# How the biaxial strain in the (001) plane is chosen to give ZnTe (zinc blende) a wanted band gap

In this example, the biaxial strain in the (001) plane is sought at which the band gap of ZnTe (zinc blende) reaches 1.131 eV, within 0.020 eV. The question is answered by calculations with LDA in GPAW 26.7.0. The structures were not relaxed in these calculations. They had already been relaxed with PBEsol. For this question, the settings at which runs can be carried out are -0.8, 0, +0.8 and +1.6 %, and no others.

The search is started at 0 %, where 1.164 eV is obtained. The result is too high, but with only one run it is not known which way the setting should be changed. A second run is therefore made at +0.8 %, and 1.086 eV is obtained. Settings 0 % and +0.8 % are neighbours, and their results enclose the target, 1.131 eV. Neither of them is close enough, so the search ends without a match. The best result, 1.164 eV, is given by 0 %. By linear interpolation, the target would be reached at about +0.34 %.